Aim: among 12 films with (100) faces, find one with an ionisation energy of 5.724 eV, within 0.100 eV. Candidates are calculated one by one with PBEsol in GPAW 26.7.0. Known band gap per candidate, taken from previous calculations:

| candidate | crystal structure | film | band gap (eV) |
|---|---|---|---|
| Ca4P2O(100) | I4/mmm | 11.1 Å | 0.20 |
| Cd3Te2Se(100) | I-4m2 | 4.5 Å | 1.77 |
| LiAlBr4(100) | Cmmm | 16.8 Å | 0.79 |
| In2TeS(100) | Pmn2_1 | 6.3 Å | 0.18 |
| MgGeN2(100) | Pna2_1 | 13.7 Å | 1.47 |
| HfO2(100) | Pca2_1 | 10.4 Å | 4.11 |
| KMnCuS2(100) | I-4m2 | 7.8 Å | 0.24 |
| AlPS4(100) | I-4 | 8.3 Å | 1.93 |
| ZrTiO4(100) | C2/m | 18.2 Å | 3.32 |
| Te8S(100) | C2 | 7.4 Å | 0.77 |
| RbC2N3(100) | Pbcm | 8.6 Å | 4.52 |
| Ga5Sb4As(100) | I-4 | 14.3 Å | 0.61 |

Earlier results for films with (100) faces show that a larger band gap mostly goes with a higher ionisation energy. This guides the choice of the next candidate.

Starting with ZrTiO4(100), the ionisation energy comes out as 7.088 eV.

Since the value is above the target, Cd3Te2Se(100) follows, with its smaller band gap of 1.77 eV. It gives 5.395 eV.

A linear estimate through the last two points gives a band gap of about 2.07 eV. Candidate AlPS4(100) (1.93 eV) is nearest and gives 6.426 eV.

No crystal found. The results and the search rule place the band gap of the wanted crystal between 1.77 eV and 1.93 eV. None of the remaining untried candidates lies in that interval. Nearest value: 5.395 eV, for Cd3Te2Se(100).